We ask at which biaxial strain in the (0001) plane the volume per atom of RbFeCl3 (P6_3/mmc) reaches 24.924 Å³, within 0.080 Å³, and answer with r2SCAN calculations in the unnamed plane-wave code. Runs are available at -2, -1, 0, +1 and +2 % and at no other setting.

The first run, at 0 %, gives 25.782 Å³. The value so far is too high. Since stretching a crystal usually gives it more volume, the search moves to -2 %, which gives 24.967 Å³. This falls inside the tolerance, and no further run is needed.